A volume per atom of 13.322 Å³, to within 0.900 Å³, is wanted from among 10 crystals of three elements. The volume per atom is worked out in UPET with PET-OMAD-S, one crystal at a time.

Each candidate's mean atomic mass is known beforehand. The values are as follows.

| candidate | structure | mean atomic mass (u) |
|---|---|---|
| Y3Mg2Tl | P-3m1 | 87 |
| ZrSiO4 | I4_1/a | 31 |
| GaIn3Sb4 | R3m | 113 |
| GaInSb2 | C2/m | 107 |
| K4PCl | R-3m | 37 |
| Cs2SnI6 | Fm-3m | 127 |
| Mg5SeS4 | R3m | 33 |
| CdPdF6 | R-3 | 42 |
| LaRuSi | P6_3/mmc | 89 |
| Al2BP3 | I-4m2 | 26 |

In earlier results for crystals of three elements, the volume per atom was mostly larger where the mean atomic mass was higher. This rule, limited to crystals of three elements, informs the selection.

LaRuSi is calculated first and gives 20.932 Å³. That is too high, so next comes a crystal with a lower mean atomic mass: CdPdF6, at 42 u. It gives 13.701 Å³. This crystal is the one sought. The search is complete after two runs.